The target is a lattice parameter b of 7.054 Å for InCuSeS (P1), within 0.010 Å. The setting to vary is share of Se replaced by Te. Each run uses PBEsol in VASP. The settings at which a calculation may be performed are restricted to 0, 25, 50, 75 and 100 %.

The first result is 7.018 Å. It comes from the run at 50 %. This is too low. One run does not show which way to go. So the second run is at 75 %. It gives 7.057 Å. The target is met within the tolerance. That ends the search after two runs. Between the runs, the value 7.054 Å is reached at roughly 73.1 %. This comes from interpolation.